Finding the biaxial strain in the (0001) plane that gives Ga4CdSb4Se (R3m) the wanted mean nearest-neighbour distance

At which biaxial strain in the (0001) plane does the mean nearest-neighbour distance of Ga4CdSb4Se (R3m) reach 2.628 Å, within 0.002 Å? We answered this with calculations using HSE06 in VASP 6.6.1. Calculations are available only at -1.6, -0.8, 0, +0.8 and +1.6 %, so the answer is limited to these settings.

A first calculation at 0 % yields 2.617 Å.

Given that stretching a crystal usually moves its atoms apart, a value that is too low points toward +1.6 %, and the run there gave 2.633 Å.

By a linear estimate from the last two results the target lies near +1.10 %, so the next run was at +0.8 %, the closest available, giving 2.628 Å.

The result falls within the tolerance, so no further runs are needed. In total the search took three runs.

All of these runs are collected in the following table in the order in which they were carried out.

```
strain (%),mean nearest-neighbour distance (Å)
0,2.617
1.6,2.633
0.8,2.628
```